Using VASP with AM05, the density was computed candidate by candidate to find which of 9 crystals that contain hydrogen comes to 3.00 g/cm³ within 0.20 g/cm³. Already available for all candidates is the mean atomic mass, as listed here.

\begin{tabular}{lrr}
\hline
candidate & structure & mean atomic mass (u) \\
\hline
LuH2 & fluorite & 59.00 \\
CdPbH4 & P4/mmm & 53.94 \\
LaH2F & P6/mmm & 39.98 \\
K2MgH4 & I4/mmm & 15.22 \\
NaHO & P2\_1/m & 13.33 \\
CuPbH4 & P4/mmm & 45.80 \\
K2FeAuH6 & P4/mmm & 33.71 \\
K2FeAgH6 & P4/mmm & 24.80 \\
GaH2F & P4/mmm & 22.68 \\
\hline
\end{tabular}

Among crystals that contain hydrogen, a higher mean atomic mass has mostly gone with a higher density in earlier results, and the choice of candidates follows this trend. Calculation starts with CdPbH4, which gives 7.33 g/cm³. As the value is above the target, K2FeAgH6 is chosen next for its lower mean atomic mass of 24.80 u, and it gives 3.49 g/cm³. Joining the last two results by a straight line gives an estimated mean atomic mass of about 21.08 u, and GaH2F, with 22.68 u, is the closest candidate left. Its result is 3.26 g/cm³. The value lies above the target. The search therefore moves to K2MgH4, whose mean atomic mass of 15.22 u is lower, and obtains 1.61 g/cm³. Based on the results so far and the rule guiding the search, the sought crystal should have a mean atomic mass between 15.22 u and 22.68 u. None of the untried candidates falls in this interval, so the search ended without a match after four runs. The closest result was that of GaH2F, at 3.26 g/cm³.